Goal: a volume per atom of 29.2 Å³, within 0.5 Å³. Candidates: 9 crystals that contain selenium. Method: r2SCAN in VASP, one candidate per run.

Each candidate has a known mean atomic mass, as follows:

| candidate | mean atomic mass (u) |
|---|---|
| GaSe (P6_3/mmc) | 74.35 |
| Mg3CdSe4 (I4/mmm) | 62.65 |
| MnSe (rock salt) | 66.95 |
| SnSe (wurtzite) | 98.84 |
| InSe (P6_3/mmc) | 96.90 |
| Ga5CuSe8 (P-42m) | 74.57 |
| PbSe (P6_3/mmc) | 143.09 |
| Sb2Se3 (Pnma) | 96.09 |
| PbSe (P4/mmm) | 143.09 |

Among crystals that contain selenium, earlier results link mean atomic mass and volume per atom: those with a higher mean atomic mass mostly have a larger volume per atom. This helps us pick.

The search begins with SnSe, which gives 34.4 Å³.

The result is above the target. Next: a crystal with a lower mean atomic mass, namely MnSe (66.95 u). Result: 20.5 Å³.

From a straight line through the two most recent points, a mean atomic mass of about 86.91 u is expected to meet the target. Among those left, Sb2Se3 (96.09 u) is nearest, and its result is 29.0 Å³.

That matches the target. The search stops here.